Which of 12 crystals of three elements has a density of 5.6 g/cm³, within 0.4 g/cm³? To find out, we calculate the density of one candidate after another with PET-MAD-S 1.6 in UPET. Each candidate's mean atomic mass, which is known beforehand, is given below.

\begin{tabular}{lr}
\hline
candidate & mean atomic mass (u) \\
\hline
Ti2GaN (P6\_3/mmc) & 45 \\
SrRu2As2 (I4/mmm) & 88 \\
Nb2VNi (Ama2) & 74 \\
Zn2InN (Cmcm) & 65 \\
SrCaF4 (R-3m) & 34 \\
TaVRe2 (P2/m) & 151 \\
HfTi2O6 (C222) & 41 \\
TaNbGe2 (P-6m2) & 105 \\
Ta4WC5 (Immm) & 97 \\
Na3Au3Sb2 (R-3m) & 113 \\
BaBiO3 (R-3) & 79 \\
TiNiSi (Pnma) & 45 \\
\hline
\end{tabular}

The choice of candidates is guided by earlier results for crystals of three elements, in which a higher mean atomic mass mostly came with a higher density.

Starting with SrRu2As2, we obtain a density of 7.3 g/cm³.

The result lies above the target. We therefore move to a lower mean atomic mass and calculate BaBiO3 (79 u), which yields 7.9 g/cm³.

Against expectation, the result for BaBiO3 is further off. The mean atomic mass is only a rough guide, and the search proceeds. Since the value is too high, the next candidate is Zn2InN, with a lower mean atomic mass of 65 u. Its result is 6.7 g/cm³.

This is too high, so a crystal with a lower mean atomic mass is next: Ti2GaN, whose mean atomic mass is 45 u. It gives 5.8 g/cm³.

This crystal is the one sought, and the search ends with four runs in total.